At which share of Se replaced by Te does the lattice parameter b of Bi2Sb2Se3S3 (Cm) reach 4.1589 Å, to within 0.0060 Å? We answer this with SevenNet-0+D3(BJ) calculations in SevenNet. The set of possible settings is limited to 0, 33.3, 50, 83.3 and 100 %.

The search begins with a run at 50 %, which gives 4.0805 Å. The result lies too low. A single run shows no direction, so we add one at 83.3 %, giving 4.1411 Å. A straight line through the two latest results hits the target at about 93 %. The closest setting is 100 %, with a result of 4.1553 Å. This result is close enough to 4.1589 Å, so we stop here.